# Selecting one of the crystals that contain molybdenum by its density

The search looks among 10 crystals that contain molybdenum for one with a density of 11.932 g/cm³, to within 0.300 g/cm³. Candidates are calculated one after the other with PBE in VASP 6.6.1.

The table below gives the mean atomic mass of every candidate, which is known in advance.

```
candidate	structure	mean atomic mass (u)
TiTa2Nb2MoN6	P-6	65
Li2HfMoO6	C2	38
Cs2NaMoF6	Fm-3m	50
Mo5As4	I4/m	87
WMoSi4	Cmme	65
Ti2VMoO8	Cmm2	31
TaMoN2	Imm2	76
WMo3C4	Pmm2	65
Nb2NiWMo4	P4/nmm	102
NbWMo2	Cmm2	117
```

Earlier results for crystals that contain molybdenum show that those with a higher mean atomic mass mostly have a higher density. This guides the choice of the next candidate.

First, Mo5As4 is calculated. Its density is 8.392 g/cm³.

The result is below the target. The next candidate, NbWMo2, has a higher mean atomic mass of 117 u and gives 11.876 g/cm³.

This is the crystal the search was looking for, found after two runs.